Question for this entry: at which number of layers does the electron affinity of CdCl2 (R-3m) come to 4.07 eV (within 0.02 eV)? I answer it with r2SCAN runs in GPAW. Before these runs, the structures were relaxed with r2SCAN+D3(BJ). I can only run the calculations at 1, 2, 3 and 5 layers.

Run 1 at 2 layers: 3.90 eV. That falls short of the target. I needed a second point to see the direction and took 1 layer: 3.69 eV. The last step went the wrong way, so I went to 3 layers, on the other side. It gives 3.99 eV. Right direction, not far enough. Next is 5 layers, further on, which gives 4.06 eV. That matches 4.07 eV within tolerance. Done.